Searching crystals that contain zinc for a target minimum direct gap

Which of these 11 crystals that contain zinc has a minimum direct gap of 4.157 eV, within 0.100 eV? I calculate the minimum direct gap one candidate at a time, with PBE0@PBE in GPAW 26.7.0. Before computing the values, I relaxed the structures with PBEsol.

The table gives the known mean atomic mass of every candidate.

| candidate | structure | mean atomic mass (u) |
|---|---|---|
| CaZnO2 | P-4m2 | 34.4 |
| CdZnS2 | Cm | 60.5 |
| MgZnSe2 | Cm | 61.9 |
| CaZnF4 | Cmmm | 30.2 |
| ZnHgPbS3 | P3m1 | 94.9 |
| Mg3ZnSn2O8 | R-3m | 36.0 |
| ZnCdSe2 | Cm | 83.9 |
| Mg2Zn3Cd3O8 | P3m1 | 44.4 |
| MgZnO2 | R3m | 30.4 |
| Mg3ZnO4 | Pm-3m | 25.3 |
| ZnO | zinc blende | 40.7 |

Earlier results for crystals that contain zinc show that those with a higher mean atomic mass mostly have a smaller minimum direct gap. I use this to choose candidates.

1. First candidate: CaZnF4. Result: 8.407 eV.
2. The result is above the target, so the next pick has a higher mean atomic mass. That is ZnCdSe2, with 83.9 u, and it gives 2.479 eV.
3. The last two results, joined by a straight line, point to a mean atomic mass of about 68.7 u. I pick MgZnSe2, at 61.9 u, and get 3.552 eV.
4. A straight line through the last two results puts the target at a mean atomic mass of about 49.5 u. Of those left, Mg2Zn3Cd3O8 comes nearest, at 44.4 u. It gives 2.392 eV.
5. The result for Mg2Zn3Cd3O8 moved away from the target, against the rule of thumb. So the mean atomic mass is not all that counts. I continue. To bring the value up I take MgZnO2, whose mean atomic mass of 30.4 u is lower. It yields 4.186 eV.

This crystal meets the target. Done after five runs.